Here the search runs over crystals, not settings: 13 crystals that contain palladium, each calculated in turn with PBE in VASP 6.6.1, until one has a density of 9.2 g/cm³ within 0.2 g/cm³. This table lists the known mean atomic mass of each candidate.

| candidate | structure | mean atomic mass (u) |
|---|---|---|
| Ni3PdGe4 | P2_1/m | 71.6 |
| PdS | rock salt | 69.2 |
| FeCoPd | I4mm | 73.7 |
| Pd2Pt | CdI2 type | 136.0 |
| Li2Pd2PtSN8 | C2/m | 40.4 |
| Mg2PdPt | Heusler | 87.5 |
| PdRuSiGe | P4mm | 77.1 |
| Co2PdPtGe4 | Pm | 88.7 |
| Cu3Au2PdSn2 | Pm | 116.1 |
| In5PdSn2 | Pmm2 | 114.7 |
| Pd4SeS7 | R3 | 60.8 |
| PdSe2 | Pa-3 | 88.1 |
| Zn2Ni3Pd3N2 | P4mm | 65.4 |

We can use a trend from earlier results: in crystals that contain palladium, a higher mean atomic mass usually comes with a higher density. The first candidate is Cu3Au2PdSn2, with a density of 11.5 g/cm³. The result is above the target, so we move to a lower mean atomic mass. The crystal Co2PdPtGe4, at 88.7 u, gives 9.8 g/cm³. Draw a straight line through the last two results: it reaches the target at a mean atomic mass of about 79.0 u. Among those left, PdRuSiGe with 77.1 u is nearest. Its result is 8.9 g/cm³. The last two results give a linear estimate of about 81.0 u for the mean atomic mass. Of the remaining crystals, Mg2PdPt, at 87.5 u, is nearest, and it gives 9.1 g/cm³. That is close enough to the target of 9.2 g/cm³, so this crystal is the answer.